**Dependence of the elastic constant C11 of Sc2AlN3 (I4/mmm) on the strain along [001] under uniaxial stress and choice of a working point**

The aim of this experiment is to find the strain along [001] under uniaxial stress at which Sc2AlN3 (I4/mmm) has an elastic constant C11 of 473 GPa, with a tolerance of 2 GPa. The runs use PBEsol in Quantum ESPRESSO 7.5. The possible settings for a run are limited to 0, +1.5, +3 and +4.5 %, so the answer has to be found among these values.

A first calculation at 0 % returns 449 GPa. The starting setting was the most extreme one available, and the value it produced was too low. It follows that the answer must lie among the settings on one side only. The next step therefore takes +3 %, with the result 468 GPa. The direction was right and the step too short, so +4.5 % is tried next and yields 477 GPa. Settings +3 % and +4.5 % are adjacent, and their results enclose the target of 473 GPa. Both miss it by more than the tolerance. The best available choice is +4.5 %, which gives 477 GPa. A straight line between the two points crosses the target near +3.8 %.